### Which of the films with (11-20) faces comes closest to the target surface energy

Our aim was to identify, among 11 films with (11-20) faces, a crystal with a surface energy of 2.205 J/m² to within 0.060 J/m². Each candidate's surface energy was calculated in turn with SevenNet-0+D3(BJ) in SevenNet. As a starting point, the mean nearest-neighbour distance of each candidate, obtained in earlier calculations, is given in the table below.

| candidate | crystal structure | film | mean nearest-neighbour distance (Å) |
|---|---|---|---|
| ScAl3N4(11-20) | P3m1 | 4.8 Å | 1.8559 |
| GaAlSb2(11-20) | P3m1 | 4.3 Å | 2.6393 |
| AlGa3Sb2As2(11-20) | P3m1 | 6.3 Å | 2.4986 |
| AlGaIn2O6(11-20) | R-3 | 7.9 Å | 1.9379 |
| Zn5Te2Se2S(11-20) | R3m | 4.1 Å | 2.4218 |
| CaHfO2F2(11-20) | R3m | 5.6 Å | 2.0588 |
| AlGa4As5(11-20) | R3m | 4.0 Å | 2.4378 |
| B2SbAs(11-20) | P3m1 | 3.6 Å | 2.0583 |
| SiC(11-20) | R3m | 7.7 Å | 1.7375 |
| GaAlP2(11-20) | P3m1 | 7.7 Å | 2.3329 |
| ScCuS2(11-20) | P3m1 | 5.6 Å | 2.2988 |

Since earlier work on films with (11-20) faces found that a larger mean nearest-neighbour distance usually accompanies a lower surface energy, the candidates were chosen with this in mind.

A first calculation, for CaHfO2F2(11-20), yielded a surface energy of 0.911 J/m². With the value below the target, we moved to SiC(11-20), whose mean nearest-neighbour distance of 1.7375 Å is smaller, and found 2.205 J/m². The search therefore stopped with this crystal as the one being looked for.